# Controlling the density of Al2SbP (P3m1) through the biaxial strain in the (0001) plane

Calculations with PET-OMat-S in UPET were used to establish the biaxial strain in the (0001) plane at which Al2SbP (P3m1) attained a density of 3.547 g/cm³, with a tolerance of 0.010 g/cm³. The grid of settings comprised -4.5, -3, -1.5 and 0 % only.

Starting at 0 %, we obtained 3.397 g/cm³.

The result was too low. It is known that stretching a crystal usually lowers its density. The search therefore moved to -1.5 %, and this run gave 3.474 g/cm³.

A linear estimate from the last two runs placed the target near -2.9 %, so the next run was made at -3 %, the closest available setting. It gave 3.552 g/cm³.

The value was within the tolerance, and the search was complete after three runs.